A crystal with a set ionisation energy among films with (11-20) faces

Search among 10 films with (11-20) faces for an ionisation energy of 4.641 eV within 0.100 eV, calculating one candidate at a time with vdW-DF-cx in VASP. Relaxation of the structures was done earlier, with r2SCAN.

Each candidate already has a calculated band gap, listed below.

<table>
<tr><th>candidate</th><th>crystal structure</th><th>film</th><th>band gap (eV)</th></tr>
<tr><td>ZnHgTeSe(11-20)</td><td>P3m1</td><td>6.5 Å</td><td>1.30</td></tr>
<tr><td>InP(11-20)</td><td>wurtzite</td><td>10.4 Å</td><td>1.23</td></tr>
<tr><td>Cd2SeS(11-20)</td><td>P3m1</td><td>8.4 Å</td><td>1.66</td></tr>
<tr><td>SnPb2Se3(11-20)</td><td>P-3m1</td><td>8.6 Å</td><td>0.78</td></tr>
<tr><td>AlBSbN(11-20)</td><td>P3m1</td><td>6.8 Å</td><td>0.35</td></tr>
<tr><td>Al3Ga2Sb5(11-20)</td><td>R3m</td><td>8.7 Å</td><td>0.70</td></tr>
<tr><td>SrBi2O6(11-20)</td><td>P-31m</td><td>11.1 Å</td><td>0.91</td></tr>
<tr><td>LiNbO3(11-20)</td><td>R3c</td><td>10.3 Å</td><td>3.15</td></tr>
<tr><td>LiBC(11-20)</td><td>P6_3/mmc</td><td>8.2 Å</td><td>1.23</td></tr>
<tr><td>InBiTe2(11-20)</td><td>R-3m</td><td>4.5 Å</td><td>0.58</td></tr>
</table>

Earlier results for films with (11-20) faces show that those with a larger band gap mostly have a higher ionisation energy. This guides the choice.

1. First candidate: LiNbO3(11-20), ionisation energy 7.044 eV.
2. The result is too high, so InP(11-20) follows, its band gap smaller at 1.23 eV. Result 5.371 eV.
3. By a straight line through the last two points, the target lies near 0.39 eV in band gap. AlBSbN(11-20) (0.35 eV) is nearest and gives 4.498 eV.
4. The last two results, joined by a straight line, reach the target at a band gap of approximately 0.49 eV. The next candidate is therefore InBiTe2(11-20) (0.58 eV), giving 4.545 eV.

This crystal lies within tolerance of the target, and the search is complete.